## Crystals of space group R-3m: a search by formation energy

I look among 12 crystals of space group R-3m for one with a formation energy of −0.98 eV/atom, within 0.08 eV/atom. Each candidate is calculated separately with PBE in VASP.

Here is the mean nearest-neighbour distance of each candidate, as known from previous calculations.

| candidate | mean nearest-neighbour distance (Å) |
|---|---|
| MnMo | 2.647 |
| CaGa2P2 | 2.547 |
| Al4CoRh | 2.446 |
| LaCuO2 | 1.979 |
| HgSn3S4 | 2.879 |
| CuBiF4 | 2.352 |
| ZnSnTe2 | 2.989 |
| YSc2Ga2N5 | 2.235 |
| CuAu4 | 2.775 |
| HfNb | 3.056 |
| ZnCdSe2 | 2.743 |
| Mn3Co2O5 | 2.152 |

In earlier results for crystals of space group R-3m, the mean nearest-neighbour distance and the formation energy mostly rise together: a larger mean nearest-neighbour distance usually means a higher formation energy. I let this guide the search.

I start with LaCuO2. The calculation gives −2.35 eV/atom.

I need a higher value, so I go to a crystal with a larger mean nearest-neighbour distance. For CaGa2P2, with 2.547 Å, I get −0.69 eV/atom.

From a linear estimate through the last two results, I expect the target near a mean nearest-neighbour distance of 2.448 Å. The closest remaining candidate is Al4CoRh, at 2.446 Å. It yields −0.49 eV/atom.

Against the rule of thumb, Al4CoRh takes me further from the target. The mean nearest-neighbour distance alone does not decide the result, and I go on. I need a lower value, so I go to a crystal with a smaller mean nearest-neighbour distance. For YSc2Ga2N5, with 2.235 Å, I get −1.04 eV/atom.

This is the crystal I was looking for, so the search ends after four runs.